## The band gap of AlBN2 (P-6m2) as a function of pressure

At what pressure is the band gap of AlBN2 (P-6m2) equal to 2.002 eV, within 0.020 eV? We settle this with PBE+D3(BJ) calculations in VASP 6.6.1. Keep in mind that the runs are limited to 0, 1.5, 3 and 4.5 GPa.

The first run, at 0 GPa, gives 2.302 eV. We started at the edge of the range and landed too high. From here the search can only go one way, so we try 3 GPa. This gives 2.015 eV. That is within the tolerance, so the search ends here after two runs.